Finding the share of Co replaced by Mn that gives FeCo (CsCl type) its target lattice parameter a

The question for FeCo (CsCl type) is at which share of Co replaced by Mn its lattice parameter a reaches 3.921 Å, within 0.002 Å. We answer it with PBEsol calculations in VASP. The choice is restricted to the settings we can actually run, which are 0, 33.3, 66.7 and 100 %.

The first run, at 33.3 %, gives 3.954 Å. Since the result is too high and a single run gives no direction, we add a run at 66.7 %, which gives 3.935 Å.

From the last two runs, a linear estimate lands at about 91 %. The closest setting we can use is 100 %. Result: 3.921 Å. Good enough: it is inside the tolerance band around 3.921 Å, so no further runs are needed.